Finding the biaxial strain in the (0001) plane at which TaWSeS3 (P3m1) reaches a target volume per atom

Which biaxial strain in the (0001) plane gives TaWSeS3 (P3m1) a volume per atom of 19.014 Å³? We accept results within 0.060 Å³. The calculations use VASP 6.6.1 with PBE+D3(BJ). Only a fixed set of settings can be used. These are -2, -1, 0, +1 and +2 %.

Our first calculation is at +2 %. It yields 19.362 Å³. The last run gives a value that is too high. The next setting follows from the fact that stretching a crystal usually gives it more volume. It is +1 %, and it gives 19.032 Å³. That is within the tolerance, so the search stops here.